For Li2S (antifluorite), we vary the share of Li replaced by Na and calculate the lattice parameter a with PBEsol in VASP 6.6.1 until it meets 6.176 Å, within 0.040 Å. For this question, the workflow performs runs at 0, 16.7, 50, 83.3 and 100 % and at no intermediate setting.

We start at 83.3 % and obtain 6.390 Å. This is too high, and one run does not show which way to move, so the second run goes to 16.7 %. It gives 5.830 Å. A straight line through the two latest results meets the target near 58 %, so the next run uses 50 % and returns 6.151 Å. This value falls within the tolerance, and the search concludes.